### Search of crystals of space group Pm that contain phosphorus for a crystal of given minimum direct gap

This brief looks among 9 crystals of space group Pm that contain phosphorus for one with a minimum direct gap of 1.48 eV, with a tolerance of 0.05 eV. Runs use HSE06@PBE in GPAW, one candidate at a time. Structures had been relaxed with LDA prior to these runs.

Known values of the mean atomic mass for the candidates:

| candidate | mean atomic mass (u) |
|---|---|
| YAlGa2P4 | 47.40 |
| AlInAsP | 61.92 |
| GaIn7As2P6 | 75.57 |
| AlInSbP | 73.63 |
| In7BAs2P6 | 71.89 |
| Al2In2As3P | 67.42 |
| AlIn7As2P6 | 72.90 |
| GaIn5P6 | 69.14 |
| Ga2AsP | 61.34 |

Within crystals of space group Pm that contain phosphorus, earlier results link a higher mean atomic mass to a smaller minimum direct gap in most cases. I let this steer the search.

Starting with Al2In2As3P, I obtain 1.63 eV. That is too high, so I turn to a crystal with a higher mean atomic mass: GaIn5P6, at 69.14 u. It gives 1.52 eV. It matches the target of 1.48 eV, and I stop after two runs.